The task in this entry is to find the biaxial strain in the (0001) plane at which the in-plane stress of PtSn3Se8 (P-3m1) comes to 1.68 GPa, with a tolerance of 0.20 GPa. I use rev-vdW-DF2 in VASP 6.6.1. For this question I am restricted to runs at -1.6, -0.8, +0.8 and +1.6 %.

A first calculation at +0.8 % yields 0.90 GPa.
With the value too low at this point, I use the fact that more stretching needs more tensile stress. Accordingly I run +1.6 % next, which gives 1.72 GPa.
This is within the tolerance, so I stop here.